One candidate at a time, the effective hole mass of 13 sheets that contain selenium is calculated with LDA in SIESTA until one comes to 2.02 mₑ, within 0.10 mₑ. The crystal structures had been relaxed beforehand with r2SCAN+D3(BJ).

The minimum direct gap of each candidate is known from previous calculations:

| candidate | form | minimum direct gap (eV) |
|---|---|---|
| MoTeSe | 2 layers | 0.73 |
| WMoSe2S2 | 5 layers | 1.39 |
| WMoSeS3 | single layer | 1.73 |
| HfSeS | 3 layers | 0.58 |
| Ga3In3Te2Se4 | 2 layers | 1.03 |
| SnSeS | single layer | 1.36 |
| InSe | 4 layers | 1.37 |
| Ga3InSe4 | 2 layers | 1.30 |
| W4Se7S | single layer | 1.63 |
| Hf2Se3S | 3 layers | 0.54 |
| ZrHf4Se10 | 2 layers | 0.52 |
| In2Se3 | single layer | 1.28 |
| In2TeSe | single layer | 1.44 |

The choice follows a trend seen in earlier results for sheets that contain selenium: where the minimum direct gap is larger, the effective hole mass is mostly larger.

First calculated: WMoSeS3, at 2.59 mₑ. To bring the value down, In2TeSe is taken next, with a smaller minimum direct gap of 1.44 eV. It gives 3.83 mₑ. In2TeSe does not follow the rule of thumb: its result moved away from the target. Other factors besides minimum direct gap play a part. To bring the value down, MoTeSe is taken next, with a smaller minimum direct gap of 0.73 eV. It gives 1.56 mₑ. The value is below the target, so Ga3In3Te2Se4 comes next. Its minimum direct gap, 1.03 eV, is larger, and its result is 2.05 mₑ. This is the crystal sought, and the search ends.